Runs with r2SCAN in GPAW are made on 11 crystals of space group P4/mmm, one candidate at a time, to find one with a density of states near the Fermi level of 0.43 states/eV per atom to within 0.01 states/eV per atom. Known values of mean atomic mass for all candidates:

| candidate | mean atomic mass (u) |
|---|---|
| ScAl2InAs4 | 64.2 |
| Mg2ZnCuO4 | 30.2 |
| NaPb | 115.1 |
| TiNbCN | 41.7 |
| TaAl | 104.0 |
| LiAs | 40.9 |
| ZrRuPb2O6 | 70.3 |
| Ta2Nb2CN3 | 75.2 |
| TaNbC2 | 74.5 |
| CuPt2W | 159.4 |
| CsCu4Se3 | 78.0 |

As a guide: in earlier results for crystals of space group P4/mmm, a higher mean atomic mass usually came with a higher density of states near the Fermi level.

Starting with Mg2ZnCuO4: 0.17 states/eV per atom.

The value falls short, so we pick NaPb, with a higher mean atomic mass of 115.1 u. Result: 0.44 states/eV per atom.

This crystal is the one sought, and the search ends.